# Adjusting share of Ge replaced by Si to reach a target band gap in Ge3N4 (P31c)

At which share of Ge replaced by Si does Ge3N4 (P31c) have a band gap of 4.681 eV, to within 0.100 eV? Calculations with PBE in VASP are used to answer this. Before these calculations, all structures were relaxed with LDA. The available settings are 0, 25, 66.7, 75 and 100 %, and runs at settings in between are not possible.

A first run at 75 % comes out at 4.180 eV.

As the value is below the target and the direction is not yet known, a run at 25 % follows. The result is 3.173 eV.

The linear estimate through the last two points is about 99.9 %. At 100 %, the nearest setting available, the result is 4.743 eV.

The search is complete after three runs, since the value meets the tolerance.

For reference, all runs carried out so far are collected here in the order they were made.

\begin{tabular}{lr}
\hline
share replaced (\%) & band gap (eV) \\
\hline
75 & 4.180 \\
25 & 3.173 \\
100 & 4.743 \\
\hline
\end{tabular}